Goal: among 11 crystals of space group I4/mmm, find one with a density of 5.0 g/cm³, within 0.1 g/cm³. Density is calculated one candidate at a time with PBEsol in Quantum ESPRESSO. Mean atomic mass is already known for all candidates:

| candidate | mean atomic mass (u) |
|---|---|
| La2Cu2PbO6 | 64.37 |
| LaRu2P2 | 80.60 |
| LaRu2Si2 | 79.44 |
| Cs2AuF4 | 76.97 |
| CaAl2 | 31.35 |
| Ba4Hf2TiSnO12 | 63.24 |
| Hf3CN2 | 95.92 |
| Sr3Co2Br2O5 | 51.71 |
| Sr2Ti2Bi2OF2 | 82.55 |
| Zr2Cu | 82.00 |
| Co2NiSi6 | 38.34 |

Earlier results on crystals of space group I4/mmm show a trend: where mean atomic mass is higher, density is mostly higher. Candidates are chosen with this in mind.

Starting point LaRu2P2, result 7.8 g/cm³.

The result is above target, so Ba4Hf2TiSnO12, with a lower mean atomic mass of 63.24 u, is next. It gives 7.6 g/cm³.

Result too high. Next candidate Co2NiSi6, mean atomic mass 38.34 u, lower than before. Result 5.1 g/cm³.

This crystal is the one the search was looking for.